We search 12 films with (001) faces for an ionisation energy of 6.56 eV, within 0.09 eV, calculating one candidate after another with PBE in Quantum ESPRESSO.

Earlier calculations provide the mean nearest-neighbour distance for every candidate, listed in the following table.

\begin{tabular}{lrrr}
\hline
candidate & crystal structure & film & mean nearest-neighbour distance (Å) \\
\hline
K2SnTe3(001) & Cmce & 8.8 Å & 3.023 \\
Al2O3(001) & C2/m & 11.0 Å & 1.781 \\
ScAlO3(001) & C2/m & 17.3 Å & 1.831 \\
LuTaO4(001) & P2/c & 10.5 Å & 1.941 \\
SiO2(001) & rutile & 4.0 Å & 1.664 \\
TiWO4(001) & P2\_1/c & 9.9 Å & 1.890 \\
RuP4(001) & P-1 & 11.7 Å & 2.230 \\
Ti3S2O4(001) & – & 9 Å, S at the surface & 1.927 \\
CsI3(001) & Pnma & 15.7 Å & 3.191 \\
Sc2InN3(001) & Immm & 9.7 Å & 2.151 \\
LuNbO4(001) & P2/c & 10.5 Å & 1.941 \\
Si5Se2O8(001) & – & 9 Å, Se at the surface & 1.687 \\
\hline
\end{tabular}

The choice follows a trend seen for films with (001) faces. Earlier results show that a larger mean nearest-neighbour distance mostly comes with a lower ionisation energy.

Starting with RuP4(001), we get 4.97 eV. Below the target, so a smaller mean nearest-neighbour distance is next: SiO2(001) with 1.664 Å. Result: 7.01 eV. A straight line through the last two results puts the target at a mean nearest-neighbour distance of about 1.789 Å. The nearest remaining candidate is Al2O3(001), at 1.781 Å, and it gives 6.56 eV. The search stops with this crystal, since it is the one we were looking for.